## Search over pressure for a target volume per atom in Ti6NbN7 (R-3m)

Sought here is the pressure at which Ti6NbN7 (R-3m) attains a volume per atom of 9.503 Å³, within 0.020 Å³, as calculated with PET-OMat-S in UPET. At present, runs can be set up at 0, 3, 6 and 9 GPa only.

Starting at 0 GPa, the calculation yields 9.816 Å³. So far the value is too high. Since pressure lowers the volume per atom, the next setting lies on the side that corrects this, and 6 GPa gives 9.611 Å³.

Drawing a straight line through the last two results puts the target near 9.2 GPa, so the next run is at 9 GPa. It gives 9.515 Å³. That is close enough to 9.503 Å³, so the search stops after three runs.